A search among crystals of space group P-3m1 for a given density

We look for a crystal among 13 crystals of space group P-3m1 whose density is 7.4 g/cm³, to within 0.2 g/cm³. Each candidate is calculated in turn with SevenNet-0, using SevenNet 0.13.0. The following table lists the candidates together with their known mean atomic mass.

| candidate | mean atomic mass (u) |
|---|---|
| Ag3Br2F | 83.7 |
| In6Au2Sn | 133.5 |
| SnPb2Te2Se | 144.5 |
| CaV2As2 | 58.4 |
| ScAl2InO6 | 31.0 |
| Ca2PbCl6 | 55.6 |
| Sn3Te2S | 107.2 |
| ZrSn2Pb3O9 | 72.9 |
| Mg2ZnS3 | 35.0 |
| Sr2GeTe3 | 105.1 |
| Ca2PbF6 | 44.6 |
| AlGaCu2Se4 | 67.5 |
| Ca2PbBr6 | 85.2 |

Earlier results for crystals of space group P-3m1 show that those with a higher mean atomic mass mostly have a higher density. This guides the choice of the next candidate. The search begins with Ag3Br2F. Its calculated density is 6.5 g/cm³. To bring the value up, we go to a higher mean atomic mass. The candidate Sr2GeTe3, at 105.1 u, gives 5.1 g/cm³. Contrary to the rule of thumb, Sr2GeTe3 lies further from the target than before. So the mean atomic mass does not decide alone, and we go on. Since the value is too low, the next candidate is SnPb2Te2Se, with a higher mean atomic mass of 144.5 u. Its result is 7.3 g/cm³. This is the crystal that was looked for, so the search ends here.